Finding the strain along [001] under uniaxial stress that gives Al2AsP (P-4m2) a chosen transverse strain

The goal is the strain along [001] under uniaxial stress at which Al2AsP (P-4m2) has a transverse strain of −0.993 %, to within 0.100 %. Each run uses GFN1-xTB in tblite. Only -3, -1.5, +1.5 and +3 % are open to calculation.

Start at −3 %. This gives 1.117 %. The result is too high, and a crystal that is stretched in one direction usually shrinks across it. So −1.5 % is the next setting. It yields 0.552 %.

A straight line through the last two runs reaches the target near +2.6 %. The nearest available setting is +3 %, which gives −0.996 %. Close enough to the target of −0.993 %. The search ends after three runs.